Which of these 10 crystals that contain indium has a band gap of 2.5 eV, to within 0.1 eV? We work through them one at a time with r2SCAN in VASP.

Before starting, it helps to have the formation energy of each candidate at hand. These values come from earlier calculations:

| candidate | formation energy (eV/atom) |
|---|---|
| Sc4InN5 (I4/m) | -1.74 |
| GaInN2 (I-42d) | -0.37 |
| LiIn3P2Te2 (P-4m2) | -0.56 |
| NaIn2AgSe4 (I-4) | -0.76 |
| InAgS2 (Pna2_1) | -0.58 |
| Ga3InP4 (P-43m) | -0.46 |
| Ca2InPd2 (C2/c) | -0.77 |
| In4Pt (Im-3m) | -0.18 |
| KInS2 (R-3m) | -1.13 |
| Al3In5P8 (C2/m) | -0.12 |

Earlier results tell us that for crystals that contain indium, the band gap is mostly smaller when the formation energy is higher. That guides the choice here. We start with GaInN2, which gives 0.8 eV. Since we fell short, we look for a lower formation energy. KInS2, at -1.13 eV/atom, gives 2.5 eV. KInS2 meets the target with 2.5 eV, after two runs.